Among 13 crystals of space group Cmmm that contain selenium, we look for a lattice parameter a of 9.04 Å within 0.08 Å. Candidates are run one after another, with PBE in SIESTA.

We already have the mean atomic mass for each crystal, listed below.

| candidate | mean atomic mass (u) |
|---|---|
| TaBiSe4 | 117.6 |
| ZrTi3Se8 | 72.2 |
| Zn2SeO | 56.4 |
| TiNbSe4 | 76.1 |
| TaInSe4 | 101.9 |
| TaVSe5 | 89.5 |
| SrLi2TaNbSe7 | 77.3 |
| TaSbSe4 | 103.1 |
| BiSbSe2O2 | 86.8 |
| HfSiSe4 | 87.1 |
| ZrHfSe4 | 97.6 |
| TiGeSe4 | 72.7 |
| VSeO | 48.6 |

In crystals of space group Cmmm that contain selenium, a larger lattice parameter a mostly goes with a higher mean atomic mass, according to earlier results. This guides the search.

We start with BiSbSe2O2, which gives 7.49 Å.

The value is below the target. We move to a higher mean atomic mass and try TaBiSe4 (117.6 u), which gives 9.37 Å.

Since the result is too high, the next candidate has a lower mean atomic mass: TaInSe4, at 101.9 u, giving 8.87 Å.

A straight line through the last two results puts the target at a mean atomic mass of about 107.2 u. Of the remaining crystals, TaSbSe4 comes nearest (103.1 u). It gives 9.23 Å.

Summary: no hit. Expected mean atomic mass: between 101.9 u and 103.1 u, based on the results and the search rule. Untried candidates in that range: none. Closest result: TaInSe4, with 8.87 Å.